Among 11 films that contain copper, one with an electron affinity of 3.81 eV, within 0.07 eV, is sought. The electron affinity is calculated for one candidate after another with PBEsol in VASP.

The table below lists the band gap of the candidates as known from earlier calculations.

```
candidate,crystal structure,film,band gap (eV)
CuAgBr2(11-20),R3m,6.1 Å,1.44
AlCuTe2(11-20),R-3m,7.9 Å,1.58
CuBr(110),zinc blende,7.9 Å,1.15
InCuTe2(110),I-42d,8.7 Å,0.79
Cu2O(111),Pn-3m,7.4 Å,0.59
HfCu2Se3(110),C2/m,11.2 Å,0.75
AlCuO2(100),Pna2_1,7.8 Å,1.30
YIn2Cu3O6(010),C2/m,15.2 Å,0.85
CuScO2(11-20),P6_3/mmc,4.8 Å,2.02
Cs2CuAgCl4(001),–,"11 Å, Cu at the surface",1.57
YCuTe2(11-20),P3m1,4.3 Å,1.46
```

For films that contain copper, a larger band gap has mostly been found together with a smaller electron affinity. The next candidate is chosen on this basis.

An electron affinity of 3.94 eV is obtained for the first candidate, InCuTe2(110).

This is too high, so a crystal with a larger band gap is taken next: YIn2Cu3O6(010), with 0.85 eV. It gives 3.79 eV.

The crystal sought is thus found after two runs.